Calculations with PET-MAD-S 1.6 in UPET 0.3.1 were used to find the biaxial strain in the (0001) plane at which LaLuAl2O6 (R32) has a density of 7.66 g/cm³, within 0.03 g/cm³. Calculations are available only at -2.4, -1.2, 0, +1.2 and +2.4 %.

A first calculation at +2.4 % yielded 7.13 g/cm³.

So far the result is too low. It is known that stretching a crystal usually lowers its density. The search therefore moves to 0 %. There the value is 7.40 g/cm³.

Drawing a straight line through the last two results gives about −2.3 % for the target. The closest setting available, −2.4 %, gave 7.68 g/cm³.

This lies within the tolerance of the target value. No further runs are needed.

The table below lists all runs described above in the order in which they were performed.

| strain (%) | density (g/cm³) |
|---|---|
| 2.4 | 7.13 |
| 0 | 7.40 |
| −2.4 | 7.68 |